This section describes a search for the biaxial strain in its plane at which the calculated ionisation energy of Bi2S3 (single layer) equals 6.12 eV within 0.01 eV. All runs used SCAN as implemented in VASP. Structural relaxation had been carried out with r2SCAN before the present calculations. Runs are available at -2, -1, 0, +1 and +2 % and at no other settings.

A calculation at 0 % gives a value of 6.15 eV. The value is too high. A further run at +2 % was needed to determine the direction of the trend, and gives 6.18 eV. A straight line through the last two runs reaches the target at about -2.0 %. The nearest available setting is -2 %, which gives 6.05 eV. As the target falls between the results for -2 % and 0 %, the next run was placed at -1 %. The value obtained is 6.12 eV. This meets the target within the tolerance, and the search is therefore complete.